The question to be answered is which of 13 crystals of three elements has a mean nearest-neighbour distance of 2.5632 Å, within 0.0300 Å. The mean nearest-neighbour distance is calculated for one candidate at a time with SevenNet-0 in SevenNet. Values of mean atomic mass, already available for all candidates, are listed here.

```json
[
  {"candidate": "MnFe2Ni5", "structure": "Pmmm", "mean atomic mass (u)": 57.51},
  {"candidate": "GaAlN2", "structure": "P4/mmm", "mean atomic mass (u)": 31.18},
  {"candidate": "LaLuO3", "structure": "P3m1", "mean atomic mass (u)": 72.38},
  {"candidate": "CdSnO3", "structure": "Cm", "mean atomic mass (u)": 55.82},
  {"candidate": "Ga3In2Sb5", "structure": "R3m", "mean atomic mass (u)": 104.76},
  {"candidate": "Ni2TeSe", "structure": "P-6m2", "mean atomic mass (u)": 80.99},
  {"candidate": "Cd2AsF", "structure": "P-6m2", "mean atomic mass (u)": 79.69},
  {"candidate": "SrNb3O6", "structure": "R3m", "mean atomic mass (u)": 46.23},
  {"candidate": "CrFe2Si", "structure": "Heusler", "mean atomic mass (u)": 47.94},
  {"candidate": "MgZnCu", "structure": "Imma", "mean atomic mass (u)": 51.08},
  {"candidate": "Zr3GeO8", "structure": "Cm", "mean atomic mass (u)": 39.52},
  {"candidate": "YBO3", "structure": "R-3c", "mean atomic mass (u)": 29.54},
  {"candidate": "Nb5MoN6", "structure": "Cmmm", "mean atomic mass (u)": 53.71}
]
```

Earlier results for crystals of three elements show a tendency for a higher mean atomic mass to go with a larger mean nearest-neighbour distance, and this tendency guides the search.

The search is begun with CrFe2Si, for which 2.4135 Å is obtained. The value lies below the target. A candidate with a higher mean atomic mass is therefore needed, and MnFe2Ni5, with 57.51 u, is calculated, giving 2.4542 Å. From a linear estimate based on the last two results, the target should be met at a mean atomic mass near 83.14 u. The closest candidate left is Ni2TeSe, with 80.99 u, for which 2.5535 Å is obtained. The crystal sought has thus been found, after three runs.